I sought the biaxial strain in the (001) plane at which the density of Li2TaNbO6 (C2) reaches 5.3 g/cm³ within 0.1 g/cm³, using PBE calculations in VASP. Calculations can be carried out only at the following settings: -4.5, -3, -1.5 and 0 %.

The first run, at 0 %, gave 5.1 g/cm³. The value obtained so far was too low. Since stretching a crystal usually lowers its density, I chose -1.5 % as the next setting, which gave 5.3 g/cm³. The result agrees with the target within the tolerance, and the search was complete after two runs.